The volume per atom of GaInO3 (Cm) as a function of biaxial strain in the (001) plane

We want to find the biaxial strain in the (001) plane at which the volume per atom of GaInO3 (Cm) comes to 13.00 Å³, to within 0.03 Å³, and use PET-OMat-S+D3(BJ) calculations in UPET 0.3.1 for this purpose. We cannot choose the setting freely, because runs are possible only at 0, +1.2, +2.4 and +3.6 %.

The first run, at 0 %, gives 12.37 Å³. As stretching a crystal usually gives it more volume, and the present value is too low, the search moves towards +2.4 %. With this setting we obtain 12.80 Å³. A straight line through the last two runs reaches the target at about +3.5 %. The nearest setting available is +3.6 %, which gives 13.01 Å³. This is within the tolerance of the target, so the search ends here.

The runs described above are listed in the next table in the order in which they were made.

| strain (%) | volume per atom (Å³) |
|---|---|
| 0 | 12.37 |
| 2.4 | 12.80 |
| 3.6 | 13.01 |